To locate the biaxial strain in the (001) plane at which W3SeS5 (Cm) attains a volume per atom of 18.4 Å³ within 0.1 Å³, we performed PBE+D3(BJ) calculations in the unnamed plane-wave code at several settings. Only the settings 0, +1, +2 and +3 % are admissible in the runs, which means that the search proceeds over these values alone.

Starting at 0 %, we obtain 17.8 Å³. As the current result is too low and stretching a crystal usually gives it more volume, the search continues on the side this indicates, with +2 %. That run gives 18.4 Å³. With this value inside the tolerance, the search is complete after two runs.